The aim is to find the isotropic strain at which Pt (fcc) has a pressure of 32 GPa, to within 1 GPa. Calculations use r2SCAN in the unnamed code. Calculations can be done at -3, -2.5, -2, -1.5, -1 and −0.5 % only.

The first run, at −0.5 %, gives 4 GPa. The value so far is too low. Since compressing the lattice raises the pressure, the next setting is −2 %. It gives 19 GPa.

A straight line through the last two runs reaches the target at about −3.30 %. The nearest available setting is −3 %. It gives 32 GPa. The target is met within the tolerance, and the search is complete.